**Formation energy among crystals that contain potassium**

Using SCAN in GPAW, the formation energy of 11 crystals that contain potassium is calculated one candidate at a time until one lies within 0.090 eV/atom of -3.360 eV/atom.

The mean nearest-neighbour distance of each candidate, known from earlier calculations, is listed below.

| candidate | structure | mean nearest-neighbour distance (Å) |
|---|---|---|
| KGaS2 | I-42d | 2.501 |
| KAu5 | P6/mmm | 2.871 |
| CsKPtF6 | F-43m | 2.185 |
| KSr2AsBr2 | P-6m2 | 3.189 |
| KW3 | Fm-3m | 2.819 |
| KNaSe | half-Heusler | 3.143 |
| KPbCl3 | cubic perovskite | 3.040 |
| CsKPdF6 | F-43m | 2.169 |
| CsKNiF6 | F-43m | 2.052 |
| K2SiF6 | Fm-3m | 1.958 |
| KSr2AsI2 | P-6m2 | 3.308 |

Earlier results for crystals that contain potassium show that those with a larger mean nearest-neighbour distance mostly have a higher formation energy. This trend guides the choice of candidates.

The first candidate is KPbCl3, with a formation energy of -1.607 eV/atom. The result exceeds the target. The next candidate therefore has a smaller mean nearest-neighbour distance: CsKPtF6 (2.185 Å), which gives -2.378 eV/atom. This lies above the target. With its smaller mean nearest-neighbour distance of 1.958 Å, K2SiF6 is calculated next and gives -3.378 eV/atom. This crystal satisfies the tolerance and is the one looked for, and the search concludes after three runs.